Runs with G0W0@PBE in VASP are used to find the biaxial strain in the (0001) plane at which the minimum direct gap of ZnSiN2 (R3m) equals 1.62 eV within 0.01 eV. Before these calculations, the crystal structures had been relaxed with PBE. Calculations are available only at the following settings: 0, +0.5, +1 and +1.5 %.

The search begins at 0 %, with a result of 1.78 eV. Starting at an extreme setting gave a value above the target. The remaining candidates therefore all lie on one side, and +1 % is tried next. The result is 1.65 eV. The last step went the right way but not far enough, so +1.5 % comes next. It gives 1.58 eV. The search ends without a match. Settings +1 % and +1.5 % are neighbours, and their results enclose the target of 1.62 eV, yet both miss the tolerance. Closest is +1 % at 1.65 eV. Linear interpolation places the target near +1.21 %.